# How the density of HgSiBi2 (P3m1) depends on pressure

For HgSiBi2 (P3m1), I searched for the pressure that gives a density of 7.9 g/cm³, within 0.1 g/cm³. The runs used PBEsol in GPAW. Any run would have to use one of 0, 1.5, 3, 4.5 and 6 GPa.

I started at 6 GPa. That gives 8.9 g/cm³.
Right now the value is too high. Since pressure raises the density, I moved to 3 GPa. The value there is 8.5 g/cm³.
A linear estimate through the last two runs points to about -1.5 GPa. 0 GPa is the nearest setting available, and it gives 7.9 g/cm³.
That is within the tolerance, so the search stops here.